This search goes through 14 sheets that contain tellurium for an interlayer binding energy of 0.6376 J/m², within 0.0100 J/m². PBE+D3(BJ) calculations in VASP 6.6.1 treat one candidate at a time. Known values of the layer spacing, from earlier calculations:

```
candidate                           form  layer spacing (Å)
PtTe2            turned 180°, Te over Pt             5.4650
MoTe2            turned 180°, Te over Te             7.6019
PtTeSe           turned 180°, Te over Se             6.4306
InTe                parallel, Te over In             8.7066
MoTeS            turned 180°, Te over Mo             6.4471
ScBiTeSe2           parallel, Te over Sc             9.7826
HfTeSe           turned 180°, Te over Te             6.4724
Sb2Te2Se         turned 180°, Se over Te            10.9077
NbTeSe           turned 180°, Se over Te             7.0657
TaTeS              turned 180°, S over S             6.3439
TiTeSe              parallel, Se over Te             6.9162
BiSbTe2S         turned 180°, Te over Sb             9.8900
GaInTe2    turned 180°, Te over a hollow             8.4418
MoTeSe           turned 180°, Se over Te             7.2562
```

For sheets that contain tellurium, earlier results link a larger layer spacing to a lower interlayer binding energy in most cases, which helps pick the next candidate.

1. MoTeSe comes first. Its interlayer binding energy is 0.3705 J/m².
2. Since the value is too low, PtTe2 is tried next for its smaller layer spacing of 5.4650 Å. It gives 0.6330 J/m².

That matches 0.6376 J/m² within the tolerance. The search stops after two runs.